Effective hole mass across crystals of space group Pm and choice of a crystal with the wanted value

Using VASP 6.6.1 with r2SCAN, the effective hole mass was computed candidate by candidate to find which of 8 crystals of space group Pm comes to 1.218 mₑ within 0.040 mₑ. For every crystal, the structure entering these calculations had first been relaxed with r2SCAN+rVV10. The minimum direct gap of each candidate, known from earlier calculations, is listed in the following table.

```
candidate     minimum direct gap (eV)
Ge2Sn2Se3S                      0.977
Pb4Bi4Te5Se5                    0.874
Ge3PbTe4                        0.761
CdSn5S6                         0.906
Ge3PbSe4                        1.118
Ge3SnTeSe3                      0.803
Ge3PbS4                         1.483
Mg2ZnGe3O6                      1.972
```

Since, for crystals of space group Pm, a larger minimum direct gap has mostly been found together with a larger effective hole mass, this trend served as a guide for the choice.

The first candidate is Mg2ZnGe3O6, with a calculated effective hole mass of 1.308 mₑ. Too high. A crystal with a smaller minimum direct gap is chosen, Ge3PbS4 (1.483 eV), and gives 1.205 mₑ. The search thus ends with this crystal, which meets the target within the tolerance.